For AlP (zinc blende), the strain along [110] under uniaxial stress is sought at which a transverse strain of 0.424 % is obtained, with a tolerance of 0.040 %. All runs were carried out with PBEsol+D3 in SIESTA. The settings accessible to the calculations are restricted to -1.6, -0.8, +0.8 and +1.6 %.

At +0.8 %, a value of -0.216 % is obtained. The last value was found to be too low. This points to the side of -0.8 %, because a crystal that is stretched in one direction usually shrinks across it, and a value of 0.213 % was obtained with that setting. The last two runs define a straight line that meets the target near -1.59 %. The closest setting that can be used is -1.6 %, which gives 0.421 %. This is within the tolerance of the target, 0.424 %, and the search was ended after three runs.